### Strain along [0001] under uniaxial stress needed for a target band gap of InAlN2 (P3m1)

The question is at which strain along [0001] under uniaxial stress the band gap of InAlN2 (P3m1) comes to 0.52 eV, within 0.01 eV. The runs use PBE in Quantum ESPRESSO 7.5. The available settings are 0, +0.5, +1 and +1.5 %. No other setting can be run.

Run 1 is at 0 %. It gives 0.55 eV. Run 1 was at an end of the available range. The value was too high. The search continues on the one remaining side. Setting +0.5 % gives 0.51 eV. The result is close enough to the target. No further run is needed. Exactly 0.52 eV lies at about +0.375 %, interpolated between the runs.